The question for Al3Pt2 (P-3m1) is at which strain along [0001] under uniaxial stress its volume per atom reaches 16.117 Å³, within 0.020 Å³. We answer it with PET-OMat-S calculations in UPET. We can run the calculations at -2.4, -1.2, 0, +1.2 and +2.4 % and at no other settings.

We start at 0 % and get 16.287 Å³. So far the result is too high. We know that stretching a crystal usually gives it more volume, so that points to -2.4 % as the next setting. It gives 16.120 Å³. Good enough: it is inside the tolerance band around 16.117 Å³, so no further runs are needed.